# Finding a crystal with a given electronic permittivity among crystals that contain gallium

There are 15 crystals that contain gallium to choose from. We want an electronic permittivity of 5.88, with a tolerance of 0.20. The unnamed code computes one candidate at a time with r2SCAN+D3(BJ). The structures used here come from a relaxation with r2SCAN.

The band gap of every candidate is known from earlier calculations. It is shown below.

```
candidate	band gap (eV)
YScAlGaN4 (Pm)	2.2
TaNbGa2O8 (Cm)	4.2
GaAgSiSe4 (I-4)	2.1
ScAl2GaN4 (Pm)	3.7
GaAuSiSe4 (I-4)	1.5
NbGaO4 (C2/m)	4.0
Y2ScGaN4 (Pm)	2.0
TaNbGa2O8 (P2)	3.8
Ga2TeS2 (I4_1md)	2.5
Al2GaInO6 (Cm)	3.2
GaInTeS2 (Cc)	2.1
Al3GaO6 (R-3)	5.7
GaCuSiSe4 (I-4)	1.9
TaGaO4 (C2/m)	4.7
LiGaSiSe4 (I-4)	3.1
```

The choice rests on earlier results for crystals that contain gallium. There, a larger band gap mostly comes with a lower electronic permittivity.

First candidate: Y2ScGaN4, with an electronic permittivity of 6.31.

The result lies above the target. So we move to a larger band gap. Ga2TeS2, with 2.5 eV, gives 5.83.

This crystal fits. The search is complete after two runs.